Matching a set Fermi velocity: survey of crystals of space group R-3m that contain ruthenium

Which of 8 crystals of space group R-3m that contain ruthenium has a Fermi velocity of 3.447 ×10⁵ m/s, within 0.100 ×10⁵ m/s? Candidates are calculated one by one, using PBE in FLEUR. The geometries used here are those obtained from an earlier relaxation with PBEsol.

For guidance, the mean atomic mass of each candidate, already known, is tabulated below.

```
candidate  mean atomic mass (u)
CoNi2Ru                      69
Co3Ru                        69
Co2RhRu                      80
RhRu                        102
PtRu3                       125
RuMo                         99
CoRu                         80
IrRu                        147
```

For crystals of space group R-3m that contain ruthenium, previous results indicate that the Fermi velocity is mostly higher where the mean atomic mass is higher. The choice of the next candidate follows this trend.

First candidate: IrRu, giving a Fermi velocity of 7.201 ×10⁵ m/s. The value exceeds the target. We therefore moved to Co2RhRu, whose mean atomic mass is lower at 80 u, and obtained 3.516 ×10⁵ m/s. This is the crystal sought, and the search ends after two runs.